# Picking a crystal by its band gap among crystals of three elements

Which of these 13 crystals of three elements has a band gap of 3.384 eV, within 0.200 eV? We calculate the band gap one candidate at a time with r2SCAN+D3(BJ) in the unnamed code. We already have the mean nearest-neighbour distance for all candidates from earlier calculations. Here they are.

| candidate | mean nearest-neighbour distance (Å) |
|---|---|
| ZrSnO4 (I4_1/a) | 2.004 |
| H8C9S (P2_1/c) | 1.191 |
| HfVN2 (P4/mmm) | 2.170 |
| Y3NbO7 (Cmcm) | 2.081 |
| Ga8Se5S3 (P3m1) | 2.405 |
| H8C9O (P2_1/c) | 1.168 |
| ZrSi3S8 (P2/m) | 2.345 |
| Ca2SiO4 (I4/mmm) | 1.933 |
| Zr4Te5S3 (Cm) | 2.693 |
| ZrSn3Se8 (P2/m) | 2.697 |
| BaTiO3 (P4mm) | 2.085 |
| Zn6Se5S (P31m) | 2.391 |
| Li2HfF6 (P-31m) | 1.994 |

Among crystals of three elements, a larger mean nearest-neighbour distance has mostly gone with a smaller band gap in earlier results. That guides which candidate we try.

1. For ZrSn3Se8, the first candidate, the band gap is 0.383 eV.
2. That is too low, so the next pick has a smaller mean nearest-neighbour distance: BaTiO3, at 2.085 Å. It gives 2.242 eV.
3. Since that is too low, we choose Ca2SiO4, with a smaller mean nearest-neighbour distance of 1.933 Å, and obtain 4.901 eV.
4. A straight line through the last two results puts the target at a mean nearest-neighbour distance of about 2.020 Å. The nearest remaining candidate is ZrSnO4, at 2.004 Å, and it gives 4.010 eV.
5. Above the target, so a larger mean nearest-neighbour distance is next: Y3NbO7 with 2.081 Å. Result: 3.332 eV.

That matches the target 3.384 eV within the tolerance, so this is the crystal we wanted.